For Al2GaPN2 (P2_1), the strain along [100] under uniaxial stress is varied until the minimum direct gap reaches 4.106 eV within 0.008 eV. Each run is a GLLB-SC calculation in GPAW 26.7.0. The geometries come from an earlier relaxation with PBE. Results are available for 0, +1, +2 and +3 %, and nowhere in between.

Starting at 0 % gives a value of 4.207 eV. Starting from an end of the range produced a value that was too high, so all remaining candidates lie on one side. Next in line is +2 %, with a result of 4.131 eV.

Drawing a straight line through the last two results puts the target near +2.7 %. The closest setting on offer, +3 %, gives 4.089 eV. Neither +2 % nor +3 % gives a result within the tolerance, even though these neighbouring settings enclose the target of 4.106 eV. The better of the two is +3 %, at 4.089 eV. A linear estimate between them puts the target at about +2.6 %.

The table below lists every run described above, in the order in which they were made.

```json
[
  {"strain (%)": 0, "minimum direct gap (eV)": 4.207},
  {"strain (%)": 2, "minimum direct gap (eV)": 4.131},
  {"strain (%)": 3, "minimum direct gap (eV)": 4.089}
]
```